### Setting the density of SiC (P3m1) through the biaxial strain in the (10-10) plane

Goal: the biaxial strain in the (10-10) plane at which SiC (P3m1) has a density of 3.203 g/cm³, within 0.010 g/cm³. Calculations with PBE in GPAW 26.7.0. Only -2, -1, 0, +1 and +2 % are available as settings.

First run at 0 %: 3.156 g/cm³. Stretching a crystal usually lowers its density. With the value too low, this points to -1 %, which gives 3.209 g/cm³.

This lies within tolerance. No further runs are needed. An interpolation between runs puts exactly 3.203 g/cm³ at about -0.89 %.